**Mean nearest-neighbour distance of Na3Ag3I2O2 (P-4m2) as a function of biaxial strain in the (001) plane**

The aim here is to find the biaxial strain in the (001) plane at which Na3Ag3I2O2 (P-4m2) has a mean nearest-neighbour distance of 2.5031 Å, within 0.0005 Å. The mean nearest-neighbour distance was calculated with MACE-MPA-0 in MACE. Only the settings -2, -1, 0, +1 and +2 % are accessible in these calculations.

At -2 %, the first calculation yields 2.5010 Å. Our value is too low. We know that stretching a crystal usually moves its atoms apart, so the next setting to try is 0 %, and it yields 2.5058 Å. Fitting a straight line to the last two points gives an estimate of about -1.1 %. The next run is at the nearest available setting, -1 %, and gives 2.5032 Å. With this, the target of 2.5031 Å is met within the tolerance, and the search is finished after three runs.